A search among films that contain aluminium for a prescribed band gap

Which of 13 films that contain aluminium has a band gap of 1.47 eV, within 0.07 eV? To answer this, the band gap is calculated candidate by candidate at the PBE level using VASP. Earlier calculations provide the mean nearest-neighbour distance for every candidate, as summarised in the following table.

| candidate | crystal structure | film | mean nearest-neighbour distance (Å) |
|---|---|---|---|
| Al2InAg3(100) | – | 7 Å, Al at the surface | 2.8575 |
| Al2GaAs3(100) | I-4m2 | 4.0 Å | 2.4181 |
| Y2AlAu2Sn(10-10) | – | 8 Å, Al at the surface | 2.7562 |
| Al2Ga2BiSb2P(11-20) | – | 9 Å, P at the surface | 2.5526 |
| NaAlO2(010) | Pna2_1 | 10.6 Å | 1.8819 |
| Sc2Al3GaN6(100) | C2/m | 9.1 Å | 1.9742 |
| AlInS3(10-10) | R-3 | 7.3 Å | 2.3225 |
| AlNi(110) | CsCl type | 4.1 Å | 2.4774 |
| Al3Pt4Si(001) | – | 10 Å, Si at the surface | 2.5349 |
| Al3As2N(100) | I-4m2 | 3.8 Å | 2.1354 |
| AlInPt(110) | half-Heusler | 6.6 Å | 2.6315 |
| AlGaCoRu(110) | P4mm | 6.3 Å | 2.4927 |
| GaAlP2(11-20) | R3m | 5.8 Å | 2.3569 |

In the case of films that contain aluminium, earlier work shows that a larger mean nearest-neighbour distance is largely associated with a smaller band gap, and the search is steered accordingly. For the first candidate, Al2Ga2BiSb2P(11-20), the calculated band gap is 0.60 eV. Since the result lies below the target, the next candidate should have a smaller mean nearest-neighbour distance. The choice is AlInS3(10-10) (2.3225 Å), giving 1.48 eV. Agreement with 1.47 eV is achieved within the tolerance, identifying this crystal as the one sought.